Which of 12 crystals that contain barium has a volume per atom of 12.64 Å³, within 1.00 Å³? To answer this, PW91 calculations are run in GPAW 26.7.0 on one candidate after another.

Each candidate's mean atomic mass is known from the outset and is listed below.

\begin{tabular}{lrr}
\hline
candidate & structure & mean atomic mass (u) \\
\hline
Ba2InAgO4 & P4/mmm & 70.2 \\
BaTiO3 & cubic perovskite & 46.6 \\
BaSe & rock salt & 108.2 \\
K3Ba & Fm-3m & 63.7 \\
BaSrF4 & R-3m & 50.2 \\
BaSnO3 & cubic perovskite & 60.8 \\
BaPbAsI & Pmm2 & 136.6 \\
BaTe & rock salt & 132.5 \\
BaCd2As2 & P-3m1 & 102.4 \\
BaClF & P4/nmm & 63.9 \\
Ba2SrO3 & P-3m1 & 68.4 \\
BaF2 & fluorite & 58.4 \\
\hline
\end{tabular}

Among crystals that contain barium, earlier results show that those with a higher mean atomic mass mostly also have a larger volume per atom. This trend guided the choice of candidates.

1. Starting with BaClF, the calculated volume per atom is 23.92 Å³.
2. As this is above the target, the next candidate is BaTiO3, whose mean atomic mass of 46.6 u is lower. Its calculation yields 13.03 Å³.

This crystal is therefore the one that was sought, found after two runs.